This brief looks among 11 germanium-doped crystals for one with a substitution energy of 1.49 eV, with a tolerance of 0.10 eV. Runs use PBEsol in Quantum ESPRESSO 7.5, one candidate at a time. Known distances to the site's neighbours from earlier calculations, one per candidate:

```
candidate,crystal structure,defect,mean distance to neighbours (Å)
Ga6AsP5,P3m1,"Ge-doped, cell of 36 atoms",2.4023
In3P2N,Pm,"Ge-doped, cell of 24 atoms",2.5752
AlGaInN3,P3m1,"Ge-doped, cell of 24 atoms",1.9577
GaIn2P3,P3m1,"Ge-doped, cell of 24 atoms",2.3907
SrSi2,P4_332,"Ge-doped, cell of 24 atoms",2.4438
BaZrP2O8,P-3m1,"Ge-doped, cell of 36 atoms",1.7472
InGaZnO4,R3m,"Ge-doped, cell of 28 atoms",1.8796
Al4As3P,Pmm2,"Ge-doped, −2.4% biaxial strain in the (001) plane, cell of 32 atoms",2.4208
AlRu,R-3m,"Ge-doped, −1.5% biaxial strain in the (111) plane, cell of 32 atoms",2.5338
TlS,I4/mcm,"Ge-doped, cell of 32 atoms",2.2488
Al3Pt2,P-3m1,"Ge-doped, cell of 30 atoms",2.8159
```

Earlier results for germanium-doped crystals show that those with a larger distance to the site's neighbours mostly have a lower substitution energy. I use this to guide the choice.

1. I start with Ge-doped TlS, which gives -0.51 eV.
2. The result is below the target. Next is Ge-doped InGaZnO4, whose distance to the site's neighbours is smaller at 1.8796 Å. It gives 1.54 eV.

That puts it within the tolerance of the target, so this is the crystal sought, found after two runs.